The goal is to find, among 10 films that contain sulfur, a crystal whose electron affinity is 5.717 eV to within 0.100 eV. The electron affinity was computed with LDA in Quantum ESPRESSO 7.5, candidate by candidate. The atomic positions and cells were relaxed with PBEsol first, and the calculations here were run on those structures.

These are the band gap values from earlier calculations, one per candidate:

| candidate | crystal structure | film | band gap (eV) |
|---|---|---|---|
| Zn5S3O2(110) | – | 10 Å, O at the surface | 1.12 |
| ZnCd2Te2S(11-20) | P3m1 | 8.6 Å | 1.36 |
| Cd2TeS(11-20) | – | 8 Å, Te at the surface | 1.73 |
| Cu2S(001) | – | 8 Å, Cu at the surface | 0.94 |
| Rb3Sr3C3S2O7F3(11-20) | – | 8 Å, S at the surface | 2.91 |
| TiSnS4(110) | – | 8 Å, S at the surface | 0.53 |
| Zr3S2O4(100) | – | 8 Å, S at the surface | 1.25 |
| NaYSO(11-20) | P3m1 | 8.5 Å | 2.71 |
| CdZnS2(11-20) | R3m | 7.9 Å | 1.85 |
| Ti3Sn3Se2S10(110) | – | 8 Å, Se at the surface | 0.50 |

What helps here is that, in earlier results for films that contain sulfur, a larger band gap has mostly come with a smaller electron affinity. So the band gap can guide which one to check.

The first candidate is Cd2TeS(11-20), and its electron affinity comes out at 4.085 eV.

That's too low, so next is a crystal with a smaller band gap: TiSnS4(110), at 0.53 eV. It gives 5.751 eV.

This crystal fits 5.717 eV, which means the search is over after two runs.